# The effective electron mass across crystals that contain boron and the search for a target value

Which of 9 crystals that contain boron reaches an effective electron mass of 0.336 mₑ within 0.010 mₑ? We answer this by calculating each candidate in turn with LDA in GPAW.

Each candidate already has a calculated band gap, shown in the table.

```
candidate          band gap (eV)
CsZnBAsPO8 (P1)              4.1
Al2GaBAs4 (P-42m)            0.5
GaBSbAs (R3m)                0.6
B4AsP3 (Cm)                  0.8
Al3InB2N6 (P3m1)             1.1
GaBAsP (R3m)                 0.5
GaBN2 (P3m1)                 3.2
Al3GaB2N6 (P3m1)             3.6
ZnAlBS4 (I-4)                2.8
```

Earlier results for crystals that contain boron show that those with a larger band gap mostly have a larger effective electron mass. This guides the choice of candidates. We begin with Al2GaBAs4, which gives 0.230 mₑ. Since the value lies below the target, we choose a larger band gap and calculate B4AsP3 (0.8 eV), which gives 0.341 mₑ. This crystal meets 0.336 mₑ, and the search concludes.